For SiGeO4 (Cmmm), runs with PBEsol+D3 in SIESTA 5.4.2 were used to locate the pressure that gives a minimum direct gap of 2.976 eV ± 0.020 eV. The search is restricted to the computed settings, namely 0, 1.5, 3 and 6 GPa.

The first run, at 0 GPa, gives 2.675 eV. A value that is too low at the outermost setting leaves only one direction open. This was the outcome of the first run, and the search continued with 3 GPa, which gave 2.833 eV. On a straight line through the last two results, the target lies at approximately 5.7 GPa. At 6 GPa, the closest available setting, the value is 2.987 eV. This value lies within the tolerance of the target, and the search stops after three runs.